Using PBEsol in Quantum ESPRESSO, we look for the strain along [001] under uniaxial stress at which Al2Ga2PN3 (Cm) has a transverse strain of 0.20 %, give or take 0.05 %. The workflow supports runs at -2, -1, +1 and +2 % and at no other settings.

Our first run is at -2 % and gives 0.47 %.

So far the result is too high. We know that a crystal that is stretched in one direction usually shrinks across it, and that points the search toward -1 %. The run with -1 % gave 0.23 %.

This meets the target of 0.20 % within the tolerance, so no further runs are needed.